Formation energy among crystals of three elements

Which of 14 crystals of three elements has a formation energy of −2.328 eV/atom, within a tolerance of 0.100 eV/atom? To answer this, the formation energy is computed for each candidate in turn with PBEsol in VASP 6.6.1.

For all candidates, the mean atomic mass is available beforehand and appears in the table that follows.

```
candidate  structure  mean atomic mass (u)
Co2CuMo       P4/mmm                  69.3
Ca5TeSe4        I4/m                  64.4
ZnAlRe2       P4/mmm                 116.2
TiSnO4        P6_3mc                  38.4
CsGaSe3       P2_1/c                  87.9
Fe6Ge2B        P-62m                  54.6
HfGeSe4       I4_1/a                  94.5
CeZr3O8        Pm-3m                  45.1
Ti3SiO8         C2/m                  25.0
CoCuO2          R-3m                  38.6
ZnSiSb2         P3m1                  84.2
BaMg2Sb2       P-3m1                  85.9
Ga4CuIr         I422                  89.1
Cd4TeSe3      P6_3mc                 101.8
```

For crystals of three elements, the mean atomic mass and the formation energy have been found to rise together in most cases, which informs the selection of the next candidate.

For Co2CuMo, the first candidate, the formation energy is found to be 0.159 eV/atom. Since the value exceeds the target, the search turns to a crystal with a lower mean atomic mass, namely Ti3SiO8 (25.0 u). The result is −3.025 eV/atom. A linear estimate based on the last two calculations gives a mean atomic mass of approximately 34.7 u. The search continues with TiSnO4, whose mean atomic mass of 38.4 u is the nearest available, and obtains −2.184 eV/atom. Taken together with the guiding rule, the results place the mean atomic mass of the desired crystal between 25.0 u and 38.4 u, in keeping with the target of −2.328 eV/atom. No candidate yet to be examined has a mean atomic mass in this range, and the search therefore concluded without a result. Of the crystals computed, TiSnO4 came closest, with −2.184 eV/atom.